To find out at which pressure the mean nearest-neighbour distance of GeBiSbTe4 (R-3m) equals 3.005 Å within 0.004 Å, a series of r2SCAN+rVV10 runs was made in the unnamed code. We only have calculations at 0, 2, 4 and 8 GPa, so those are the settings to choose from.

The first run, at 8 GPa, gives 2.915 Å. The value so far is too low. Since pressure usually brings the atoms closer together, the next setting to try is 2 GPa, which gives 2.978 Å.

From the last two runs, a linear estimate gives roughly −0.6 GPa. The next run is at 0 GPa, the nearest available, and gives 3.004 Å. It is within the tolerance, so the search is done after three runs.